The task is to find the biaxial strain in the (110) plane at which CdSe (zinc blende) has a density of 5.655 g/cm³, within 0.008 g/cm³. Each trial is a PBEsol calculation in the unnamed code. It should be borne in mind that the computations are limited to -3, -2, -1 and 0 %.

We begin at -3 % and obtain 5.819 g/cm³. Our value is too high at this stage. Since stretching a crystal usually lowers its density, the next setting to try is -1 %, and it gives 5.707 g/cm³.

A linear estimate from the last two runs puts the target at roughly -0.1 %. The nearest setting we can use is 0 %, and there the result is 5.651 g/cm³. This lies within the tolerance, so we are finished after three runs.